We are given 11 crystals of space group I-42m and wish to find one whose band gap lies within 0.1 eV of 4.0 eV. The band gap is computed for a single candidate at a time, with HSE06 in the unnamed plane-wave code. Before these calculations were made, each structure was relaxed using r2SCAN. For every candidate the mean atomic mass is known beforehand, as listed here.

```
candidate   mean atomic mass (u)
BaNa2SiTe4                 90.22
LaLuSc2O6                  49.98
HfCo4Ge6                   77.27
ZnGa2GeN4                  41.69
MgAg2SnS4                  60.87
MgCu2SnSe4                 73.25
HfZnAu2S4                  95.76
Be3CdO4                    25.43
ZnGa2SnN4                  47.45
Li3PS4                     22.50
ZnGa2SiN4                  36.12
```

Earlier results for crystals of space group I-42m show that those with a higher mean atomic mass mostly have a smaller band gap. We use this to guide the choice. The search opens with MgCu2SnSe4, which gives 1.0 eV. That is too low, so we turn to a crystal with a lower mean atomic mass: Be3CdO4, whose mean atomic mass is 25.43 u. It gives 4.7 eV. From a linear estimate, a mean atomic mass of about 34.48 u should hit the target. Of the remaining crystals, ZnGa2SiN4 is closest at 36.12 u, and its result is 3.9 eV. This is the crystal that meets the target of 4.0 eV, and we stop after three runs.